**Finding the strain along [110] under uniaxial stress that gives BeO (P4_2/mnm) a chosen volume per atom**

Here we look for the strain along [110] under uniaxial stress at which the volume per atom of BeO (P4_2/mnm) equals 7.13 Å³, within 0.01 Å³, based on MN15 calculations in VASP. Runs are available only at the following settings: -2, -1, 0, +1 and +2 %.

A first run at 0 % yields 7.17 Å³.
The value so far is too high. Since stretching a crystal usually gives it more volume, the next setting to try is -2 %, and it gives 7.08 Å³.
From a straight line through the two latest results, the target should be reached at roughly -0.9 %. At -1 %, the nearest setting available, the result is 7.13 Å³.
That falls within the tolerance, which completes the search in three runs.

All runs from this section are collected below, in the order in which they were made.

```
strain (%)  volume per atom (Å³)
0                           7.17
-2                          7.08
-1                          7.13
```